### Tuning the ionisation energy of Ge (diamond) by thickness of a hydrogen-capped film with (110) faces

Calculations with PBEsol, performed in GPAW, are used to determine the thickness of a hydrogen-capped film with (110) faces at which the ionisation energy of Ge (diamond) equals 4.426 eV to within 0.030 eV. Calculations are available only at the following settings: 4, 6, 8 and 10.1 Å.

The first run, at 10.1 Å, gives 4.341 eV. The first run lay at the limit of the available settings, and its value is too low. Of the settings left, 8 Å is taken next. The result is 4.418 eV. This value satisfies the tolerance, and the search therefore ends.